**Finding a crystal with a target electron affinity among sheets that contain chlorine**

We search 11 sheets that contain chlorine for an electron affinity of 6.238 eV, allowing 0.100 eV. The electron affinity of each candidate is computed separately with rVV10 in the unnamed code.

For each candidate, the band gap is known from earlier calculations and is shown below.

| candidate | form | band gap (eV) |
|---|---|---|
| MgCl2 | 2 layers | 5.57 |
| CdNiCl4 | 2 layers | 1.39 |
| CrCl3 | 2 layers | 1.79 |
| CrClO | 2 layers | 0.78 |
| MnZnCl4 | 2 layers | 1.67 |
| FeCl3 | 2 layers | 0.36 |
| CaCl2O4 | single layer | 2.74 |
| CoCl2 | 5 layers | 0.51 |
| MnCl3 | 2 layers | 0.39 |
| MnNiBr2Cl2 | single layer | 0.25 |
| TiGaCl6 | single layer | 0.31 |

Earlier results for sheets that contain chlorine show that those with a larger band gap mostly have a smaller electron affinity. This guides the choice of candidates. The calculation for CrCl3, the first candidate, yields an electron affinity of 5.028 eV. The result falls short of the target. We move to a smaller band gap and take MnCl3 (0.39 eV), which yields 6.233 eV. This crystal falls within the tolerance and is therefore the match. The search took two runs.